## Adjusting strain along [001] under uniaxial stress to reach a target volume per atom in Ba2HfPbO6 (P4/mmm)

At which strain along [001] under uniaxial stress does the volume per atom of Ba2HfPbO6 (P4/mmm) reach 14.73 Å³, within 0.02 Å³? Calculations with PET-OMAD-S+D3(BJ) in UPET answer the question. Calculations are available only at -2.4, -1.2, 0, +1.2 and +2.4 %.

Starting at +1.2 %, the result is 14.83 Å³. So far the value is too high. It is known that stretching a crystal usually gives it more volume, and this points to 0 % as the next setting. The calculation there gives 14.73 Å³. Since the value is now within the tolerance, no further runs are needed. The search took two runs in all.